The aim is to find, among 11 crystals of space group Cm, one whose effective hole mass is 0.27 mₑ to within 0.02 mₑ. Each candidate is calculated in turn with PBE, using GPAW 26.7.0. Before these calculations, all structures were relaxed with PBEsol.

Earlier calculations give the band gap of each candidate, listed below.

```
candidate     band gap (eV)
ZnCd3HgSe5            0.317
Ga3In3As2P4           0.428
Al2GaIn3N6            1.008
AlGaIn4P6             1.064
Al3GaInBP6            0.534
AlGa2In3N6            0.729
YAlGaInN4             1.266
Al6GaInAs2P6          1.416
Al2Ga2SbAs2P          0.600
Mg2ZnHgS4             1.589
Bi3SbTe3S3            0.705
```

In earlier results for crystals of space group Cm, the ones whose band gap is larger mostly have an effective hole mass that is larger, so the band gap is a useful guide here. First up is Al2GaIn3N6, with an effective hole mass of 0.41 mₑ. Being too high, this points towards a smaller band gap. The candidate AlGa2In3N6, with a band gap of 0.729 eV, gives 0.29 mₑ. This crystal meets the requirement, which finishes the search after two runs.